# Choosing the pressure for a wanted density of Mg4Zn3O7 (R3m)

Question: at which pressure does the density of Mg4Zn3O7 (R3m) reach 5.00 g/cm³, within 0.01 g/cm³? Calculations with CHGNet 0.3.0 in the chgnet package answer it. We can run at 0, 2, 4 and 8 GPa only.

First run at 2 GPa: 4.94 g/cm³. The current result is too low. This points to 4 GPa, because pressure raises the density, and the run at 4 GPa gives 5.00 g/cm³. The target, 5.00 g/cm³, is reached within tolerance, so the search ends here after two runs.